The candidates are 12 crystals of space group R3m, and the target is an elastic constant C33 of 141.0 GPa, within 10.0 GPa. Calculations with MACE-MPA-0 in MACE treat them one at a time.

The following table collects the mean nearest-neighbour distance of each candidate from earlier calculations.

```
candidate,mean nearest-neighbour distance (Å)
AlGa3Sb3As,2.61
GaIn3Au3Sb,2.84
GeSn9,2.79
Mn2CoNiSb2,2.54
BaHfS2,2.59
Zn2CdCu2O5,2.01
Ti4VCN4,2.10
Al2Ga5As5P2,2.44
Al2Ga2AsN3,2.02
HfCoSi2Ge2,2.40
ZnHg4S5,2.52
TaNbV3Mn,2.61
```

Earlier results for crystals of space group R3m show that those with a larger mean nearest-neighbour distance mostly have a lower elastic constant C33, and this guides the choice of candidates. For BaHfS2, the first candidate, the result is 113.0 GPa. The value is too low, which points to a smaller mean nearest-neighbour distance. The next candidate, ZnHg4S5 at 2.52 Å, gives 91.4 GPa. Contrary to the rule of thumb, ZnHg4S5 takes the value further from the target, which shows that the mean nearest-neighbour distance alone does not decide it. The search goes on. Since the result falls short of the target, the next choice is HfCoSi2Ge2, whose mean nearest-neighbour distance of 2.40 Å is smaller. It yields 244.8 GPa. From a linear estimate, the target should correspond to a mean nearest-neighbour distance of about 2.48 Å. Next is Al2Ga5As5P2, whose mean nearest-neighbour distance of 2.44 Å is nearest to that, giving 141.8 GPa. The search therefore ends here, with this crystal as the one sought.